Among 11 crystals that contain calcium, which one has a formation energy of -1.0158 eV/atom? The tolerance is 0.0900 eV/atom. Candidates are calculated one after another with PBE in Quantum ESPRESSO.

The mean nearest-neighbour distance of each candidate is known from earlier calculations. The values are listed below.

<table>
<tr><th>candidate</th><th>structure</th><th>mean nearest-neighbour distance (Å)</th></tr>
<tr><td>CaGa2P2</td><td>P6_3/mmc</td><td>2.544</td></tr>
<tr><td>Ca2TaBiO6</td><td>I4/m</td><td>2.126</td></tr>
<tr><td>Ca2Si</td><td>antifluorite</td><td>3.102</td></tr>
<tr><td>SrCaCu2S4</td><td>P4/mmm</td><td>2.503</td></tr>
<tr><td>SrCa3Pb12</td><td>Im-3m</td><td>3.495</td></tr>
<tr><td>CaHfTiPbO6</td><td>I-4</td><td>2.107</td></tr>
<tr><td>SrCaO2</td><td>P4/mmm</td><td>2.514</td></tr>
<tr><td>Ca2ZnGe</td><td>Fmmm</td><td>2.965</td></tr>
<tr><td>CaMg3O4</td><td>Pm-3m</td><td>2.223</td></tr>
<tr><td>Ca4PdO6</td><td>R-3c</td><td>2.179</td></tr>
<tr><td>CaZn3Te4</td><td>Amm2</td><td>2.716</td></tr>
</table>

Among crystals that contain calcium, a larger mean nearest-neighbour distance mostly goes with a higher formation energy. The search uses this rule to choose the next candidate.

The first candidate is Ca2ZnGe. Its formation energy comes out as -0.4358 eV/atom. The value is above the target. The next candidate needs a smaller mean nearest-neighbour distance. CaZn3Te4 has 2.716 Å and gives -0.6172 eV/atom. From a linear estimate through the last two points, the target lies at a mean nearest-neighbour distance of about 2.169 Å. Ca4PdO6, at 2.179 Å, comes closest and returns -2.2933 eV/atom. The target is estimated at a mean nearest-neighbour distance of about 2.588 Å by a straight line through the last two points, and CaGa2P2, with 2.544 Å, is the closest remaining choice. It gives -0.6990 eV/atom. A straight line through the last two results puts the target at a mean nearest-neighbour distance of about 2.471 Å. Of the crystals left, SrCaCu2S4 comes nearest with 2.503 Å, and it gives -1.0349 eV/atom. This crystal meets the requirement. The search ends after five runs.